To find which of 14 crystals that contain gallium has a minimum direct gap of 1.3 eV within 0.1 eV, I calculated the minimum direct gap for one candidate at a time with SCAN in VASP. Before these calculations, the structures had been relaxed with a different method, r2SCAN. The table below gives the known mean atomic mass of each candidate.

\begin{tabular}{lr}
\hline
candidate & mean atomic mass (u) \\
\hline
AlGaIn2N4 (R3m) & 47.80 \\
NbGaO4 (C2/m) & 37.77 \\
GaAlAs2 (R3m) & 61.64 \\
ScAl2GaN4 (P2/m) & 28.08 \\
Ga2O3 (R-3c) & 37.49 \\
Ga2HgS4 (I-4) & 66.90 \\
ScZnGaO4 (R3m) & 34.87 \\
Ga3Fe (P4\_2/mnm) & 66.25 \\
Al3GaAsP3 (Pmm2) & 39.81 \\
GaIn4AsP4 (R3m) & 72.78 \\
GaInAsP (R3m) & 72.61 \\
AlGaCu2Se2S2 (C2) & 55.73 \\
AlGa2InO6 (R3) & 37.72 \\
Ga2PN (Cm) & 46.11 \\
\hline
\end{tabular}

What helps in picking candidates is that, for crystals that contain gallium, earlier results mostly pair a higher mean atomic mass with a smaller minimum direct gap.

The first candidate is GaInAsP, and its minimum direct gap comes out at 0.2 eV.

The result is below the target, so I moved to a crystal with a lower mean atomic mass, namely GaAlAs2 (61.64 u). That gives 1.1 eV.

The linear estimate through the last two runs is a mean atomic mass near 59.20 u. The best match left is AlGaCu2Se2S2, with 55.73 u, giving 1.3 eV.

The answer is AlGaCu2Se2S2, with 1.3 eV, found after three runs.